We want the mean nearest-neighbour distance of FeRuBi2O6 (R3) to come to 2.0682 Å, give or take 0.0020 Å, by changing the biaxial strain in the (0001) plane. Each run is a calculation with SevenNet-l3i5 in SevenNet. Only the following settings are available for runs: -4.5, -3, -1.5 and 0 %.

Starting at −1.5 %, we find 2.0877 Å. Our current result is too high. We know that stretching a crystal usually moves its atoms apart, and this tells us to move to −3 %. There the value is 2.0767 Å.

If the value changes linearly, the target lies at about −4.2 %. So we take −4.5 %, the nearest setting, and find 2.0669 Å. That is within the tolerance, and the search is complete.